For NiPd2PtSi4 (Pm), the mean nearest-neighbour distance depends on the biaxial strain in the (001) plane. We look for the setting that gives 2.375 Å, within 0.001 Å, using PBEsol in VASP 6.6.1. The available settings are limited to -1.5, 0, +1.5 and +3 %. Other settings cannot be computed.

Our first run is at -1.5 %. It yields 2.365 Å. Here the result is too low. Since stretching a crystal usually moves its atoms apart, we can tell where to look rather than guess. The next run uses 0 %, and it yields 2.371 Å. A linear estimate from the last two runs puts the target at about +1.0 %. The closest setting we can use is +1.5 %, and it gives 2.375 Å. This is within the tolerance of the target, so the search ends after three runs.

For reference, all of these runs are collected in the table that follows. They appear in the order in which they were carried out.

\begin{tabular}{lr}
\hline
strain (\%) & mean nearest-neighbour distance (Å) \\
\hline
-1.5 & 2.365 \\
0 & 2.371 \\
1.5 & 2.375 \\
\hline
\end{tabular}